### Finding the pressure at which HfSnO4 (R-3m) reaches a chosen volume per atom

Suppose we need HfSnO4 (R-3m) with a volume per atom of 10.783 Å³, within 0.020 Å³. Which pressure achieves this? Calculations with vdW-DF-cx in SIESTA 5.4.2 will tell. Calculations are available only at the following settings: 0, 2.5, 5 and 7.5 GPa.

To start, we try 0 GPa, which gives 11.116 Å³.

Recall that pressure lowers the volume per atom. The value so far being too high, the next run takes 2.5 GPa, and the result is 11.002 Å³.

The linear estimate from the last two runs is about 7.3 GPa. Taking the nearest setting, 7.5 GPa, we find 10.776 Å³.

We have reached the target of 10.783 Å³ within the tolerance, so we stop.